Step by step: reaching a chosen lattice parameter a in Ge2SnTe2Se (P3m1) by changing the share of Se replaced by S

Our question is simple to state: what share of Se replaced by S brings the lattice parameter a of Ge2SnTe2Se (P3m1) to 4.157 Å, to within 0.002 Å? Calculations with PET-MAD-S 1.6 in UPET 0.3.1 will tell us. Runs are available at 0, 25, 50, 75 and 100 % and at no other settings.

Our starting point is 100 %, which gives 4.134 Å.

The value from the first run, made at the end of the range, is too low. The remaining settings all lie on one side, so 50 % comes next. It yields 4.156 Å. That result is close enough to 4.157 Å, and we can stop.